Using UPET and PET-OMAD-S+D3(BJ), the elastic constant C12 of 15 crystals that contain selenium is calculated one candidate at a time until a value of 45.07 GPa within 1.00 GPa is found. The table below lists the mean nearest-neighbour distance of each candidate, taken from earlier calculations.

\begin{tabular}{lr}
\hline
candidate & mean nearest-neighbour distance (Å) \\
\hline
SrSe (rock salt) & 3.06 \\
ScAsTe2Se (R3m) & 2.74 \\
RbMg2AsSe (I-4m2) & 2.64 \\
MgZnSe2 (R3m) & 2.45 \\
Zn2Cd4Se3S3 (P3m1) & 2.45 \\
ZnHgSe2 (P3m1) & 2.49 \\
Mg5TeSe4 (I4/m) & 2.65 \\
Cu2Se (Pn-3m) & 2.20 \\
Al2SeS (P-6m2) & 2.37 \\
BiSbTe2Se (R3m) & 2.98 \\
Cd4SeS3 (P3m1) & 2.51 \\
AsPTe2Se (R3m) & 2.71 \\
Mg3Te2Se (P3m1) & 2.65 \\
Sb2Se3 (R-3m) & 2.81 \\
CdSe (zinc blende) & 2.61 \\
\hline
\end{tabular}

Earlier results for crystals that contain selenium show that those with a larger mean nearest-neighbour distance mostly have a lower elastic constant C12. For crystals that contain selenium, this is used to guide the choice. The first candidate is Cd4SeS3, with a calculated elastic constant C12 of 56.41 GPa. As the last value lies above the target, AsPTe2Se, with a larger mean nearest-neighbour distance of 2.71 Å, follows. It yields 35.46 GPa. By linear estimate, the target corresponds to a mean nearest-neighbour distance of about 2.62 Å. The next candidate is therefore CdSe, whose mean nearest-neighbour distance is 2.61 Å. It gives 51.42 GPa. A larger mean nearest-neighbour distance is sought because the last value is too high. The candidate Mg5TeSe4 (2.65 Å) is taken and gives 35.87 GPa. With the result too low, RbMg2AsSe is calculated next, as its mean nearest-neighbour distance of 2.64 Å is smaller. The value obtained is 45.28 GPa. The crystal sought is thereby found, and no further candidates are examined.